I looked for a crystal among 13 films that contain lithium whose density of states near the Fermi level is 0.09 states/eV per atom, allowing 0.02 states/eV per atom either way, using PBEsol in SIESTA 5.4.2 on one candidate at a time. For reference, here is the mean nearest-neighbour distance of every candidate from earlier calculations.

\begin{tabular}{lrrr}
\hline
candidate & crystal structure & film & mean nearest-neighbour distance (Å) \\
\hline
Li2AgP(0001) & P6\_3/mmc & 15.3 Å & 2.5099 \\
LiIn2Ru(110) & Heusler & 6.8 Å & 2.7619 \\
LiAg2Sn(110) & Heusler & 6.9 Å & 2.7620 \\
Li3Mn2Ag5(110) & – & 11 Å, Mn at the surface & 2.6784 \\
LiTiO2(110) & P4/mmm & 8.4 Å & 1.9765 \\
Li2La3Ga4(10-11) & – & 9 Å, Li at the surface & 2.7685 \\
Li2MgAu2Sn(10-10) & – & 8 Å, Mg at the surface & 2.7704 \\
LiMgSn(110) & half-Heusler & 4.5 Å & 2.8704 \\
LiAg2(0001) & P-3m1 & 20.6 Å & 2.7183 \\
Li3ZnSn(11-20) & R3m & 9.1 Å & 2.6579 \\
LiCd(111) & Fd-3m & 7.6 Å & 2.7926 \\
Li4MgAg2Pb(110) & – & 9 Å, Mg at the surface & 2.7621 \\
Li4NiPdAs4(100) & C2/m & 12.6 Å & 2.5254 \\
\hline
\end{tabular}

Among films that contain lithium, a larger mean nearest-neighbour distance has mostly gone with a higher density of states near the Fermi level in earlier results, so I let that guide which candidate to try.

1. For Li4MgAg2Pb(110), the first candidate, I get 0.35 states/eV per atom.
2. The result is too high. Next is Li4NiPdAs4(100), whose mean nearest-neighbour distance is smaller at 2.5254 Å, and it gives 0.22 states/eV per atom.
3. To bring the value down I go to a smaller mean nearest-neighbour distance: Li2AgP(0001) at 2.5099 Å gives 0.08 states/eV per atom.

So this is the one, found after three runs.